# La2NiSiO6 (P4/mmm): finding the right pressure for a target mean nearest-neighbour distance

Take La2NiSiO6 (P4/mmm). Which pressure gives it a mean nearest-neighbour distance of 1.9541 Å, to within 0.0010 Å? We'll find out by running PBEsol in VASP 6.6.1. We can't pick any setting we like. We can run at 0, 3, 6 and 9 GPa, and only there.

First run: 0 GPa. Result: 1.9690 Å.

Our value is too high. Because pressure usually brings the atoms closer together, the next step is 6 GPa. It gives 1.9535 Å.

Close enough to 1.9541 Å. We can stop.

If we interpolate between the runs, we'd hit exactly 1.9541 Å at about 5.77 GPa.